## Tuning the strain normal to the plane of Fe2Ni3Pt3 (P4mm) by biaxial strain in the (001) plane

This search looks for the biaxial strain in the (001) plane giving Fe2Ni3Pt3 (P4mm) a strain normal to the plane of 2.17 %, with a tolerance of 0.40 %. Each run is an EAM calculation in LAMMPS 22 Jul 2025. The set-up allows -2, -1, +1 and +2 % only, so any answer has to come from one of these.

Starting at -2 %, the result is 3.81 %.

Current result too high. Physically, a crystal that is stretched in a plane usually gets thinner across it. That points towards +1 %, which returns -1.82 %.

By a linear estimate the target sits at about -1.1 %, so the next run is at the nearest available setting, -1 %. Result: 1.94 %.

This meets the target of 2.17 % to within the tolerance, and the search ends.

Summary of the runs, in chronological order:

| strain (%) | normal strain (%) |
|---|---|
| -2 | 3.81 |
| 1 | -1.82 |
| -1 | 1.94 |